We looked for a crystal with a shear modulus of 191 GPa, give or take 7 GPa, among 13 crystals that contain boron. Candidates were calculated one by one with MACE-MPA-0 in MACE 0.3.16.

Earlier calculations have already provided the volume per atom for all candidates. They are:

```
candidate,structure,volume per atom (Å³)
ReB4,Immm,8.44
Na7LiB4O10,P1,11.68
FeCoB,Pbcm,8.77
FePd3B4,Cm,10.23
Co2NiPtB4,Pm,8.66
Mg3B2Se6,Pnnm,22.03
Zn4B3SbO10,Cm,12.10
ScNbB2,Pmn2_1,12.07
TaB2,I4_1/amd,9.10
Fe4B3,C2/c,8.51
MnFe2CoB2,Fmm2,8.79
Ta2B,CdI2 type,14.59
MnFeB2,P2_1/m,7.80
```

In earlier results for crystals that contain boron, the ones with a larger volume per atom have mostly had a lower shear modulus. We use this to pick the next candidate.

A first calculation for MnFe2CoB2 gives a shear modulus of 147 GPa. That is too low, so next comes a crystal with a smaller volume per atom: ReB4, at 8.44 Å³. It gives 189 GPa. This crystal is the one we were after, and the search ends.